Using VASP with PBEsol, the mean nearest-neighbour distance is calculated for one of 14 crystals of three elements after another, until one comes within 0.06 Å of 2.60 Å.

For every candidate, the mean atomic mass is known in advance. Here it is:

```
candidate         structure  mean atomic mass (u)
Li2Zn5Pt5              Cmm2                109.68
CoPdSi2              P4/mmm                 55.38
Tl2PBr               P4/mmm                129.91
AlMo3C2            P6_3/mmc                 56.48
ZnP2C                 I-42d                 34.83
Ta2Nb2C3             I4/mmm                 83.39
La2Mg7Cd               C222                 56.04
VGaCo2              Heusler                 59.63
Ti3GeO8                  Pm                 28.69
ScTaPt2                Amm2                154.02
HfSiO4               I4_1/a                 45.10
KHgI3      cubic perovskite                124.08
Hf3Si3P8                 C2                 61.97
CoNiW2                 Pmmm                121.33
```

In earlier results for crystals of three elements, the ones with a higher mean atomic mass mostly had a larger mean nearest-neighbour distance as well. This serves as a guide for the search.

The first candidate is AlMo3C2, and its mean nearest-neighbour distance comes out as 2.22 Å. The value falls short, so the search turns to Ta2Nb2C3, whose mean atomic mass is higher at 83.39 u. Its result is 2.16 Å. With Ta2Nb2C3, the result went the wrong way. The mean atomic mass alone does not decide the outcome, and the search carries on. Since the result is below the target, a crystal with a higher mean atomic mass comes next. CoNiW2, at 121.33 u, gives 2.62 Å. So this is the crystal in question, and the search stops after three runs.